Using VASP with PBE, we search for the thickness of a film with (10-10) faces at which the ionisation energy of CdS (wurtzite) comes to 5.701 eV within 0.010 eV. All calculations start from structures that had already been relaxed with PBEsol. Runs can be carried out at 3.6, 7.2, 10.7 and 14.3 Å but not in between or beyond these settings.

At 14.3 Å, the starting point, the result is 5.914 eV. With the first run already at an end of the range and its value too high, there was just one direction left to go. Moving that way to 10.7 Å gave 5.909 eV. That moved toward the target without reaching it, so the next run goes further, to 3.6 Å, and gives 5.699 eV. This meets the tolerance, and the search ends here, having taken three runs in total.